Calculations with LDA in GPAW were made to find at which pressure the mean nearest-neighbour distance of ZnTe (wurtzite) would come to 2.575 Å, with a tolerance of 0.004 Å. Calculations could be performed at 0, 1.5, 3 and 4.5 GPa, and at these settings alone.

At 0 GPa, the first calculation yielded 2.585 Å. So far the result had been too high. It is known that pressure usually brings the atoms closer together. The search therefore moved to 1.5 GPa, and this gave 2.564 Å. The results for 0 GPa and 1.5 GPa, two neighbouring settings, bracketed the target of 2.575 Å without either lying within the tolerance, so no setting was found. The closest result, 2.585 Å, came from 0 GPa. A linear estimate put the crossing at about 0.7 GPa.